**Finding the biaxial strain in the (001) plane that gives PbTe (rock salt) the wanted density**

This entry tracks the search for the biaxial strain in the (001) plane that brings the density of PbTe (rock salt) to 8.044 g/cm³, within 0.030 g/cm³, using WC calculations in GPAW 26.7.0. The available runs cover -2, -1, 0, +1 and +2 %, and nothing in between or beyond.

At 0 %, the first result is 8.351 g/cm³.

So far the result is too high. We know that stretching a crystal usually lowers its density, so the search moves to +2 %. That run gives 8.040 g/cm³.

This lands within the tolerance around the target of 8.044 g/cm³, so no further runs are needed.

By interpolation between runs, the setting for exactly 8.044 g/cm³ is about +1.97 %.